**Finding the biaxial strain in the (001) plane that gives Si3Ge4Sn (Amm2) the mean nearest-neighbour distance I want**

The question is at which biaxial strain in the (001) plane the mean nearest-neighbour distance of Si3Ge4Sn (Amm2) reaches 2.432 Å, within 0.001 Å, and PBE calculations in VASP are used to find it. Keep in mind that the available settings are limited to -3, -2, -1 and 0 %.

The search begins at 0 %, which gives 2.451 Å.

Because stretching a crystal usually moves its atoms apart, a result that is too high points toward -1 %. Running that setting gives 2.441 Å.

A linear estimate from the last two results points to roughly -1.9 %. Running at -2 %, the nearest setting to that, gives 2.431 Å.

This is close enough to the target of 2.432 Å, and the search ends after three runs.